**Finding a crystal with a chosen formation energy among crystals of space group P-43m**

The question is which of 15 crystals of space group P-43m has a formation energy of -2.69 eV/atom, within 0.05 eV/atom. The formation energy is calculated with MACE-MPA-0+D3(BJ) in MACE 0.3.16, one candidate at a time. Previous calculations have already provided the mean nearest-neighbour distance of all candidates, as shown here:

<table>
<tr><th>candidate</th><th>mean nearest-neighbour distance (Å)</th></tr>
<tr><td>In4SbP3</td><td>2.61</td></tr>
<tr><td>NbCu3S4</td><td>2.33</td></tr>
<tr><td>VCu3S4</td><td>2.24</td></tr>
<tr><td>CaMg7Si4</td><td>2.73</td></tr>
<tr><td>GaIn3As4</td><td>2.55</td></tr>
<tr><td>Al4AsN3</td><td>1.99</td></tr>
<tr><td>Zn3CdTe4</td><td>2.68</td></tr>
<tr><td>GaIn3N4</td><td>2.05</td></tr>
<tr><td>La4Pt4Bi3Sb</td><td>2.93</td></tr>
<tr><td>Zn3CdO4</td><td>2.02</td></tr>
<tr><td>NbCu3O4</td><td>2.01</td></tr>
<tr><td>Hf4SiGe3O16</td><td>1.75</td></tr>
<tr><td>Ti4Co4Sb3As</td><td>2.48</td></tr>
<tr><td>VCu3Se4</td><td>2.37</td></tr>
<tr><td>In4Sb3P</td><td>2.68</td></tr>
</table>

Looking at earlier results for crystals of space group P-43m, the ones with a larger mean nearest-neighbour distance mostly show a higher formation energy, so the mean nearest-neighbour distance serves as a guide in the choice.

For Zn3CdO4, the first one tried, the formation energy is -1.45 eV/atom.

That is too high, so the next candidate should have a smaller mean nearest-neighbour distance: Hf4SiGe3O16, with 1.75 Å. It gives -2.71 eV/atom.

With -2.71 eV/atom, Hf4SiGe3O16 is close enough to -2.69 eV/atom. The search needed two runs.